At which pressure does the density of states near the Fermi level of SrRuO3 (cubic perovskite) come to 0.506 states/eV per atom? The tolerance is 0.005 states/eV per atom. To answer this, I ran PBE calculations in VASP. The set of possible settings is 0, 3, 6 and 12 GPa, and no others can be run.

The first run, at 6 GPa, gives 0.449 states/eV per atom.
This is too low. One result is not enough to tell which way to change the setting. I therefore tried 12 GPa, which gives 0.508 states/eV per atom.
The target of 0.506 states/eV per atom is met within the tolerance. The search took two runs.
Interpolation between the runs suggests that 0.506 states/eV per atom is reached exactly at about 11.80 GPa.